For CsAu (CsCl type), the minimum direct gap depends on the thickness of a film with (110) faces. Runs with PBE in PySCF 2.15.1 find the thickness of a film with (110) faces that gives 1.42 eV, within 0.03 eV. The choice of setting is limited to 6.2, 9.3, 12.4 and 15.5 Å.

Start at 9.3 Å. The run gives 1.59 eV. The value so far is too high. A second run follows at 15.5 Å, to see which way to go. Result: 1.33 eV.

The target lies between the results at 9.3 Å and 15.5 Å. The next run is at 12.4 Å, between them. It gives 1.42 eV. This matches 1.42 eV within the tolerance. The search stops after three runs.